Using LDA in GPAW, we will search for the biaxial strain in the (0001) plane at which the minimum direct gap of ZnGeO3 (R-3) comes to 2.71 eV, allowing a deviation of 0.03 eV. These calculations start from structures that had already been relaxed with r2SCAN. Keep in mind that runs can only be done at the following settings: -2.4, -1.2, 0, +1.2 and +2.4 %.

At 0 %, the first run comes out at 2.55 eV. The value is too low. To learn which way to move, we need a second point, so we run at +1.2 % and get 2.38 eV. A straight line through the last two runs reaches the target at about -1.1 %. The nearest available setting is -1.2 %, which gives 2.70 eV. We are now within the tolerance, which ends the search after three runs.

To keep track of what we did, the next table gathers each run in the order it was made.

```
strain (%)	minimum direct gap (eV)
0	2.55
1.2	2.38
-1.2	2.70
```